## Film height of TaSnSeS3 (single layer) as a function of biaxial strain in its plane

The aim is to find the biaxial strain in its plane at which the film height of TaSnSeS3 (single layer) equals 2.92 Å to within 0.01 Å. Calculations were performed with PET-MAD-S 1.6 in UPET. The computed settings are restricted to -1, 0, +1 and +2 %.

The search starts at 0 %, with a result of 2.95 Å. This is above the target. A single run does not show which direction to take, so a second run was made at +1 %, giving 2.92 Å. This is within the tolerance, and the search ends after two runs.